# Screening point defects in crystals that contain oxygen for a chosen change in volume per atom

This section searches 13 point defects in crystals that contain oxygen for a change in volume per atom of 4.412 %, within 0.200 %. Each candidate is calculated in turn with PBEsol in VASP 6.6.1.

For each candidate, the distance to the site's neighbours is already known from previous calculations. The table collects these values.

| candidate | crystal structure | defect | mean distance to neighbours (Å) |
|---|---|---|---|
| AlAgSiO4 | I-4 | Ga-doped, cell of 35 atoms | 1.832 |
| AlGaCu2O4 | P-3m1 | Cd-doped, cell of 32 atoms | 2.165 |
| BaSnO3 | cubic perovskite | 25% Fe | 1.982 |
| NaLiNb2O6 | R3 | Pb-doped, cell of 40 atoms | 2.542 |
| HfSiGe2O8 | Cmmm | 12.5% N | 2.011 |
| AlIn3Cu4O8 | P2/m | 12.5% Zn | 1.878 |
| ZnGeO3 | R3c | 12.5% Bi | 2.239 |
| MgZnO2 | Amm2 | N-doped, −0.5% biaxial strain in the (10-10) plane, cell of 32 atoms | 2.017 |
| TiFeO3 | R-3 | 25% Mn | 1.936 |
| LaTi2BiO6 | R32 | N-doped, cell of 30 atoms | 1.946 |
| LuGaO3 | P3m1 | 25% Zr, −3.6% biaxial strain in the (0001) plane | 2.101 |
| ZnN2O6 | Pa-3 | Au-doped, cell of 36 atoms | 2.341 |
| GeSn3O8 | Cmmm | Nb-doped, cell of 24 atoms | 2.017 |

Among point defects in crystals that contain oxygen, a larger distance to the site's neighbours mostly goes with a larger change in volume per atom. The search uses this to pick candidates.

A first calculation for N-doped MgZnO2 yields a change in volume per atom of 0.034 %.

The target is higher than this. A larger distance to the site's neighbours is needed. Au-doped ZnN2O6, with 2.341 Å, yields 3.051 %.

The straight line through the last two results points to a distance to the site's neighbours of about 2.487 Å. The next candidate is Pb-doped NaLiNb2O6, at 2.542 Å. Its value is 4.337 %.

The target of 4.412 % is reached within the tolerance. This crystal is the answer, found after three runs.